Among 9 crystals that contain sodium, the search looks for one with a formation energy of -1.29 eV/atom (within 0.09 eV/atom). Each candidate is calculated separately with SevenNet-l3i5 in SevenNet. The table below lists the mean nearest-neighbour distance of each candidate, taken from earlier calculations.

\begin{tabular}{lr}
\hline
candidate & mean nearest-neighbour distance (Å) \\
\hline
KNa2AsO4 (I-42m) & 2.016 \\
NaIn3P2Te2 (P-4m2) & 2.719 \\
NaAu2N (P4/mmm) & 2.173 \\
NaCdO2 (R-3m) & 2.342 \\
NaBO2 (P2\_1/c) & 1.596 \\
CsNaAu2 (P4/mmm) & 3.204 \\
NaNbO3 (P4mm) & 2.052 \\
Na3NbO8 (I-42m) & 1.775 \\
Na6CS (P-6m2) & 2.666 \\
\hline
\end{tabular}

Within crystals that contain sodium, previous results show a link between the two properties: a larger mean nearest-neighbour distance mostly means a higher formation energy. The next candidate is chosen with this in mind.

The first candidate is NaAu2N, and its formation energy comes out as 0.31 eV/atom. To bring the result down, the search picks a crystal with a smaller mean nearest-neighbour distance: NaBO2 (1.596 Å). It gives -2.25 eV/atom. Drawing a straight line through the last two points gives a mean nearest-neighbour distance of roughly 1.812 Å for the target, and the nearest remaining candidate, Na3NbO8 (1.775 Å), yields -1.29 eV/atom. Na3NbO8 meets the target with -1.29 eV/atom. The search took three runs.